For TaV2BiO10 (Pm), the volume per atom depends on the pressure. Using PET-OMat-S in UPET, we search for the pressure that gives 13.779 Å³, within 0.030 Å³. Consider only 0, 2, 4 and 6 GPa, since runs at any other setting are not possible here.

The run at 0 GPa returns 14.230 Å³.

The value so far is too high. Since pressure lowers the volume per atom, the next setting is 4 GPa. It gives 13.764 Å³.

This lies within the tolerance, and the search ends.